A value of the pressure is looked for at which the lattice parameter a of TiPbTeO2 (I4mm) lies within 0.010 Å of 3.588 Å. The calculations are done in CP2K with PBE. Runs are restricted to a fixed set of settings, namely 0, 5, 10 and 20 GPa.

To begin with, a calculation is made at 0 GPa. It gives 3.707 Å. So far the result is too high. It is known that pressure usually shortens the lattice parameters. Accordingly, 10 GPa is tried next, and 3.618 Å is obtained.

Moving in the same direction as before, the next run is made at 20 GPa. This is done because the last step went the right way but not far enough. It gives 3.557 Å. The search ends here without success. Between 10 GPa and 20 GPa there is no further setting, and the target of 3.588 Å is passed somewhere between their results, yet both lie outside the tolerance. 10 GPa gives the nearest value, 3.618 Å. Interpolating linearly, about 14.9 GPa would be needed.

A complete list of the runs, in the order in which they were made, is given below.

| pressure (GPa) | a (Å) |
|---|---|
| 0 | 3.707 |
| 10 | 3.618 |
| 20 | 3.557 |